This search targets a volume per atom of 14.5 Å³, within 0.6 Å³, among 10 crystals that contain zinc. Each candidate is calculated separately with PBEsol in VASP.

The following table gives the known mean atomic mass of every candidate.

| candidate | structure | mean atomic mass (u) |
|---|---|---|
| ZnHgS2 | P4/mmm | 83 |
| K2MgZnH6 | Fm-3m | 17 |
| Zn2CdTeSe2 | P3m1 | 88 |
| ZnPbO3 | R-3 | 64 |
| Zn2BeSe2S | P3m1 | 55 |
| Ti3Zn2W | P4/mmm | 76 |
| BaZnF4 | R-3m | 46 |
| Mg3Zn2CdTe6 | P31m | 90 |
| HgZnTe2 | R-3m | 130 |
| Zn5Cd3S8 | P3m1 | 58 |

For crystals that contain zinc, a larger volume per atom has mostly been found together with a higher mean atomic mass, and the selection relies on this.

We start with Mg3Zn2CdTe6, which gives 31.6 Å³. The value is too high. Next comes BaZnF4, with a lower mean atomic mass of 46 u, giving 14.9 Å³. This crystal meets the target of 14.5 Å³ within the tolerance, so the search stops here.